At which biaxial strain in the (100) plane does the density of W4TeSe6S (Cm) reach 9.44 g/cm³, within 0.02 g/cm³? We answer this with PET-OMat-S+D3(BJ) calculations in UPET. We can only run the calculation at the following settings: -2.25, -1.5, -0.75 and 0 %.

Our first calculation is at 0 %. It gives 9.33 g/cm³.
The current value is too low, and since stretching a crystal usually lowers its density, we choose -0.75 % for the next run. It yields 9.44 g/cm³.
This matches the target of 9.44 g/cm³ within the tolerance, so the search stops after two runs.